Finding a match for a specified formation energy among crystals of space group P2

To find a crystal among 15 crystals of space group P2 whose formation energy equals -2.380 eV/atom within 0.100 eV/atom, we calculated the formation energy candidate by candidate using PBEsol in VASP. For each candidate, the mean nearest-neighbour distance obtained in earlier calculations is given in the table below.

| candidate | mean nearest-neighbour distance (Å) |
|---|---|
| In8As5P3 | 2.58 |
| LaYNb2O8 | 1.98 |
| Hf2TiMoO8 | 1.99 |
| InCu9Sn2 | 2.57 |
| MnCoW2O8 | 1.89 |
| Si10GeSn5 | 2.45 |
| SiGeSnS6 | 2.20 |
| CdHgW2O8 | 1.91 |
| ZrHfSiGeO8 | 1.79 |
| Hf3SnS8 | 2.49 |
| HfNbMo2O8 | 2.01 |
| K5NaSb2O8 | 2.21 |
| ZnAgAuGeTe4 | 2.65 |
| WGePbO6 | 1.80 |
| YTaNbAlO8 | 1.93 |

Among crystals of space group P2, earlier results indicate that a larger mean nearest-neighbour distance is mostly accompanied by a higher formation energy. This relation was used to select the next candidate.

For the first candidate, YTaNbAlO8, we obtain a formation energy of -3.088 eV/atom. As the value lies below the target, the search continued with SiGeSnS6, which has a larger mean nearest-neighbour distance of 2.20 Å and gives -0.220 eV/atom. A straight line through the last two results puts the target at a mean nearest-neighbour distance of about 2.00 Å. Of the candidates left, HfNbMo2O8 comes nearest, with 2.01 Å. It gives -2.398 eV/atom. This crystal is therefore the one sought, and the search ended after three runs.